A crystal with a chosen surface energy among films with (100) faces that contain gold

The question was which of 9 films with (100) faces that contain gold comes to a surface energy of 1.442 J/m², within 0.020 J/m². I calculated the surface energy one candidate at a time with EAM in LAMMPS 22 Jul 2025.

For each candidate, the mean nearest-neighbour distance is known from earlier calculations. Here they are:

```
candidate,crystal structure,film,mean nearest-neighbour distance (Å)
AuPd(100),P4/nmm,8.6 Å,2.70
TiAu3(100),I4/mmm,6.4 Å,2.82
CuAu2Pt3(100),C2/m,4.3 Å,2.59
Au(100),I4/mmm,5.1 Å,2.68
Au3Pd(100),C2/m,4.7 Å,2.72
Au5Pt(100),C2/m,21.2 Å,2.82
AgAu2Pt3(100),C2,7.0 Å,2.70
Zr4CoAu(100),I422,6.7 Å,2.76
AgAu3(100),I4/mmm,4.1 Å,2.74
```

Earlier results for films with (100) faces that contain gold show that those with a larger mean nearest-neighbour distance mostly have a lower surface energy, and I used this to guide the choice.

For AgAu2Pt3(100), the first one I calculated, the result was 1.385 J/m². Being too low, the result pointed to a crystal with a smaller mean nearest-neighbour distance. That was Au(100), at 2.68 Å, with a result of 1.433 J/m². That makes this crystal the one being looked for, and the search stops here.